Reaching a target lattice parameter a in Zr (bcc) by varying the pressure

The task is to find the pressure that brings the lattice parameter a of Zr (bcc) to 3.5667 Å, within 0.0010 Å. Each run is an r2SCAN calculation in VASP 6.6.1. Only the settings 0, 0.5, 1 and 1.5 GPa are open to us.

The first run, at 0 GPa, gives 3.5796 Å.

So far the value is too high. We know that pressure usually shortens the lattice parameters. The search therefore moves to 0.5 GPa. The result is 3.5730 Å.

Fitting a straight line to the last two runs gives about 0.98 GPa. So the next run is at 1 GPa. It gives 3.5664 Å.

This meets the target within the tolerance. The search took three runs.

Here is the full list of runs, in the order in which they were made.

```json
[
  {"pressure (GPa)": 0, "a (Å)": 3.5796},
  {"pressure (GPa)": 0.5, "a (Å)": 3.5730},
  {"pressure (GPa)": 1, "a (Å)": 3.5664}
]
```